Calculations with r2SCAN+rVV10 in VASP 6.6.1 serve to locate the strain along [010] under uniaxial stress at which BiSBr (Pnma) reaches a minimum direct gap of 2.220 eV, within 0.005 eV. The available settings were limited to 0, +1.2, +2.4 and +3.6 %.

Starting at 0 %, the calculation gives 2.331 eV. With the first setting already at the limit of the range and its result too high, every remaining candidate lies on one side. Next in line is +1.2 %, with a result of 2.294 eV. The last two runs, joined by a straight line, point to about +3.6 %. The run is made at +3.6 %, the nearest available setting, with a result of 2.221 eV. This is within the tolerance, and the search ends after three runs.

The complete set of runs, in the order in which they were made, is given in the table below.

| strain (%) | minimum direct gap (eV) |
|---|---|
| 0 | 2.331 |
| 1.2 | 2.294 |
| 3.6 | 2.221 |